The in-plane stress of LaLuAl2O6 (I-42m) is to be brought to -7.2 GPa, within 0.7 GPa, by varying the biaxial strain in the (001) plane. Each run is a PBEsol calculation in VASP 6.6.1. The accessible settings are limited to -2, -1, +1 and +2 %.

First run: +2 %, giving 6.2 GPa. +1 % is chosen next, because the value is too high and more stretching needs more tensile stress. It gives 3.3 GPa. By a straight line through the last two points, the target lies at about -2.6 %. -2 % is nearest and gives -7.6 GPa. This matches the target of -7.2 GPa within the tolerance, so the search ends after three runs.

The runs above, listed in the order in which they were carried out:

| strain (%) | in-plane stress (GPa) |
|---|---|
| 2 | 6.2 |
| 1 | 3.3 |
| -2 | -7.6 |